For In4Sb3N (P-43m), the share of In replaced by Al giving a lattice parameter a of 5.816 Å within 0.020 Å is located with TPSS calculations in VASP. Runs exist for 0, 25, 75 and 100 % and for no other setting.

The calculation at 100 % comes first and gives 5.708 Å. The first run, at the limit of the available settings, gave too low a value. Only the settings on one side are left, and 75 % is tried next: 5.828 Å. This lies within tolerance, so the search stops after two runs. By interpolation, the value would be exactly 5.816 Å at about 77.5 %.